# The lattice thermal conductivity at 300 K of ZnO (wurtzite) as a function of biaxial strain in the (0001) plane

We want to find the biaxial strain in the (0001) plane at which ZnO (wurtzite) has a lattice thermal conductivity at 300 K of 46.7 W/(m K), to within 0.2 W/(m K). The calculations use PBEsol in Quantum ESPRESSO. Keep in mind that the runs are limited to 0, +0.75, +1.5 and +2.25 %.

Starting at +1.5 %, we obtain 45.6 W/(m K). The value is too low, and one run alone does not show the direction, so we add a run at +2.25 %. Result: 43.9 W/(m K). A linear estimate from the last two points puts the target near +1.01 %, so we run at +0.75 %, the closest setting, and get 46.6 W/(m K). This lands close enough to 46.7 W/(m K), and we stop.